Tuning the volume per atom of W2Se3S (P3m1) by strain along [1-100] under uniaxial stress

The task in this entry is to find the strain along [1-100] under uniaxial stress at which the volume per atom of W2Se3S (P3m1) comes to 19.892 Å³, with a tolerance of 0.010 Å³. I use r2SCAN+rVV10 in VASP. Calculations can be done at -0.75, 0, +0.75 and +1.5 % and at no other settings.

The first run, at 0 %, gives 19.977 Å³. Because stretching a crystal usually gives it more volume, a value that is too high tells me which side to search. I choose -0.75 % and obtain 19.887 Å³. This meets the target of 19.892 Å³ within the tolerance, so no further run is needed. If I interpolate between the runs, exactly 19.892 Å³ falls at roughly -0.708 %.